I want to know at what biaxial strain in the (0001) plane the density of WSe2 (P6_3/mmc) comes to 9.293 g/cm³, within 0.020 g/cm³, and I determine this from PET-OMat-S+D3(BJ) calculations run in UPET 0.3.1. Runs are available only at 0, +1.2, +2.4 and +3.6 %.

Starting point: 0 %, with a result of 9.462 g/cm³.

The value so far is too high. Since stretching a crystal usually lowers its density, I moved to +2.4 %, which gave 9.132 g/cm³.

A linear estimate from the last two points puts the target near +1.2 %. I ran the closest setting, +1.2 %, and got 9.300 g/cm³.

That meets the target within tolerance. I ended the search after three runs.